The question was which of these 13 crystals that contain hafnium reaches a mean nearest-neighbour distance of 1.88 Å, give or take 0.04 Å. I worked through them one by one with AM05 in SIESTA 5.4.2.

I already had the mean atomic mass for all of them:

```
candidate,mean atomic mass (u)
HfRu2Sn (Heusler),125
ZrHfSiGeO8 (I-4),42
ZrHfSe4 (I-4m2),98
Hf3C2N (I4/mmm),96
HfWS5 (I4mm),75
Hf3SiGe2N8 (Pm),59
ZrHf4N5 (R-3m),88
HfTiV2Se8 (Cmm2),80
HfTa2NbV2C4 (Pm),78
ZrHfC2 (I4_1/amd),73
Sr4Hf4Pb4BiAs (P1),156
HfO2 (P2_1/c),70
Hf2SiGe3N8 (Pm),51
```

Earlier results for crystals that contain hafnium show that those with a higher mean atomic mass mostly have a larger mean nearest-neighbour distance, so I used that to guide my choice.

1. I began with ZrHfC2 and found a mean nearest-neighbour distance of 2.31 Å.
2. The result exceeded the target, and a candidate with a lower mean atomic mass was chosen, ZrHfSiGeO8 at 42 u. This gave 1.80 Å.
3. A linear estimate from the two latest results gives a mean atomic mass near 47 u. I picked Hf2SiGe3N8, whose mean atomic mass of 51 u is closest, and found 1.85 Å.

So this one fits, and I did not need to look further.